### Choosing the biaxial strain in the (0001) plane for BN (wurtzite) to reach a set maximum zone-centre phonon frequency without LO shift

We want to find the biaxial strain in the (0001) plane at which BN (wurtzite) has a maximum zone-centre phonon frequency without LO shift of 1120.57 cm⁻¹, allowing a tolerance of 1.00 cm⁻¹. The calculations use PBE in Quantum ESPRESSO. Only the settings -0.75, 0, +0.75 and +1.5 % were available for the runs.

We begin at 0 %, which yields 1110.93 cm⁻¹.

That result is too low. To see which direction raises it, a second run is made at −0.75 %, giving 1120.49 cm⁻¹.

Since this matches the target of 1120.57 cm⁻¹ within the tolerance, no further runs are needed.